Calculations with PBEsol in VASP 6.6.1 were used to determine the biaxial strain in the (001) plane at which the band gap of Hf5GeN8 (I-4) reaches 1.61 eV, within 0.01 eV. The crystal structures had been relaxed with PBE before these calculations. No settings other than -2, -1, 0, +1 and +2 % were considered in the calculations.

At 0 %, the first run yields 1.70 eV. The result lies above the target. To find the direction, a second run is performed at -1 %, which yields 1.66 eV.

By a linear estimate from the last two runs, the target lies at about -2.2 %. The run is made at the nearest available setting, -2 %, and gives 1.60 eV. The deviation from the target is within the tolerance. The search was therefore closed.